For AlInCu2Se4 (I-4), the strain along [100] under uniaxial stress yielding a transverse strain of 1.17 % to within 0.10 % is sought. PBEsol calculations with VASP 6.6.1 are used for this purpose. Only the settings -3, -1.5, +1.5 and +3 % were accessible to the calculations.

A value of -1.15 % results from the initial calculation at +3 %. Because a crystal that is stretched in one direction usually shrinks across it and the current value was too low, +1.5 % was chosen for the next run, giving -0.58 %. Linear estimation based on the last two runs gives a setting of about -3.1 %. The run at -3 %, the closest available, results in 1.20 %. The target of 1.17 % is thus met within the tolerance, and no further runs were required.

A complete list of the runs, in order of execution, is provided in the following table.

```
strain (%)  transverse strain (%)
3                           -1.15
1.5                         -0.58
-3                           1.20
```